# Uniaxial strain along z as a means to set the shortest interatomic distance of W (bcc)

The question is at which uniaxial strain along z the shortest interatomic distance of W (bcc) reaches 2.745 Å, within 0.002 Å. Calculations with r2SCAN in the unnamed code answer it. The calculations cover only the settings 0, +0.76, +2.54 and +5.02 %.

The search starts at +5.02 %. This gives 2.791 Å.

So far the value is too high. It is known that stretching a crystal usually moves its atoms apart. The search therefore moves to +0.76 %, which gives 2.751 Å.

A straight line through the last two runs reaches the target at about +0.12 %. The nearest setting available is 0 %. It gives 2.745 Å.

This meets the target of 2.745 Å within the tolerance. The search is complete.